### Strain along [001] under uniaxial stress as a means of setting the transverse strain of PbTiO3 (P4mm)

At which strain along [001] under uniaxial stress does the transverse strain of PbTiO3 (P4mm) come to 0.15 %, to within 0.02 %? Calculations with PET-MAD-S 1.6 in UPET 0.3.1 are used to answer this. Calculations are available only at the following settings: -1, -0.5, +0.5 and +1 %.

The search begins at +1 %, where the result is -0.24 %. So far the result is too low. It is known that a crystal that is stretched in one direction usually shrinks across it. The search therefore moves to +0.5 %, which yields -0.14 %. A linear estimate based on the last two results places the target near -0.95 %. The closest setting that can be used is -1 %, and it yields 0.15 %. The deviation from the target is within the tolerance, and the search stops here.

A complete list of the runs, arranged in the order in which they were made, is given in the table below.

| strain (%) | transverse strain (%) |
|---|---|
| 1 | -0.24 |
| 0.5 | -0.14 |
| -1 | 0.15 |